Goal: find one of 12 crystals of the Cu3Au type with a density of 9.03 g/cm³, within 0.40 g/cm³. Candidates are calculated one by one with PBE in the unnamed plane-wave code.

The mean atomic mass is already known for each candidate:

```
candidate  mean atomic mass (u)
MgV3                         44
ReSb3                       138
Zr3Mn                        82
Ir3O                        148
W3Se                        158
TiW3                        150
CoH3                         15
Mg3Cl                        27
Cu3Au                        97
Ga3S                         60
KRh3                         87
WC3                          55
```

For crystals of the Cu3Au type, earlier results link the two properties. Those with a higher mean atomic mass mostly have a higher density. The next candidate is chosen on this basis.

We start with MgV3. It gives 4.95 g/cm³.

This is too low. So a crystal with a higher mean atomic mass is next: KRh3, with 87 u. It gives 8.45 g/cm³.

By a straight line through the last two points, the target lies at a mean atomic mass near 94 u. We pick Cu3Au, with 97 u. It gives 11.91 g/cm³.

The search ends without a match. Based on the results so far and the search rule, the wanted crystal should have a mean atomic mass between 87 u and 97 u. No untried candidate has a mean atomic mass in that range. The closest result was for KRh3, with 8.45 g/cm³.